V2Sn2SeS7 (P3m1): transverse strain against strain along [11-20] under uniaxial stress

At which strain along [11-20] under uniaxial stress does the transverse strain of V2Sn2SeS7 (P3m1) reach -0.8 %, within 0.1 %? Calculations with PBE+D3(BJ) in the unnamed code answer this. The settings available for runs are -2, -1, +1 and +2 %, and no others.

We start at -1 %. The result is 0.3 %. The value so far is too high. We know that a crystal that is stretched in one direction usually shrinks across it. This points to +1 % as the next setting. It gives -0.4 %. A straight line through the last two runs reaches the target at about +2.1 %. The nearest available setting is +2 %. It gives -0.8 %. The result lies within the tolerance. No further runs are needed.